The question addressed here is at which shear strain between [001] and [100] the minimum optical phonon frequency of NiMo (Pmma) reaches 42.8 cm⁻¹, within 0.5 cm⁻¹, and calculations with the unnamed code at the HSE06 level are used to answer it. Because runs can be performed only at 0, +2.25, +4.5 and +6.75 %, the discussion that follows is confined to these settings.

At 0 %, the initial calculation yields 52.3 cm⁻¹. A value that is too high at the very end of the range leaves only the settings on one side to be tried, and the search accordingly moved to +2.25 %, where the result was 51.1 cm⁻¹. The last step did not go far enough, so the search advances to +4.5 %, obtaining 48.3 cm⁻¹. The last step went in the right direction but not far enough, so the next run is made further on, at +6.75 %, giving 42.8 cm⁻¹. This value is within the tolerance of the target, so no further runs were needed, and the search was complete after four runs.

Each of the calculations discussed above is listed in the table that follows, in the order in which it was run.

```
strain (%)  min. optical phonon at Γ (cm⁻¹)
0                                      52.3
2.25                                   51.1
4.5                                    48.3
6.75                                   42.8
```